# Finding a crystal with a set formation energy among crystals that contain scandium

Among 10 crystals that contain scandium, which reaches a formation energy of -2.2699 eV/atom to within 0.0900 eV/atom? CP2K 2026.2 calculations with PBE, one candidate at a time, will tell. For every candidate, the mean nearest-neighbour distance is already available from previous calculations and is listed below.

| candidate | mean nearest-neighbour distance (Å) |
|---|---|
| ScTaO4 (C2/m) | 1.9372 |
| Sc4InN5 (Immm) | 2.2417 |
| ScZrPt4 (F-43m) | 2.8103 |
| KScTeS (R3m) | 2.8686 |
| LaScO3 (C2/m) | 2.1690 |
| ScGaIn2O6 (R3) | 2.0752 |
| La2LuScO6 (Cm) | 2.1805 |
| SrLi3ScTe4 (P-43m) | 2.8741 |
| Ca2ScVO6 (P2_1/c) | 1.9995 |
| YScN2 (R-3m) | 2.3381 |

In earlier results for crystals that contain scandium, mean nearest-neighbour distances and formation energies mostly rise together: a larger mean nearest-neighbour distance, a higher formation energy. The selection follows this trend.

1. We start with SrLi3ScTe4 and obtain -1.0190 eV/atom.
2. Since that is too high, Sc4InN5, with a smaller mean nearest-neighbour distance of 2.2417 Å, is next. Result: -1.5121 eV/atom.
3. Above the target. Next is ScTaO4, whose mean nearest-neighbour distance is smaller at 1.9372 Å, with a result of -3.2488 eV/atom.
4. From the last two results, a linear estimate puts the target near a mean nearest-neighbour distance of 2.1088 Å. The next candidate is therefore ScGaIn2O6, with 2.0752 Å. It gives -2.0337 eV/atom.
5. Linear estimate: mean nearest-neighbour distance ≈ 2.0484 Å. Closest remaining candidate: Ca2ScVO6, at 1.9995 Å. Result: -2.8804 eV/atom.

After five runs, the search ends without a match. The results so far and the search rule place the wanted mean nearest-neighbour distance between 1.9995 Å and 2.0752 Å, but none of the untried candidates falls in that range. The closest result was that of ScGaIn2O6, at -2.0337 eV/atom.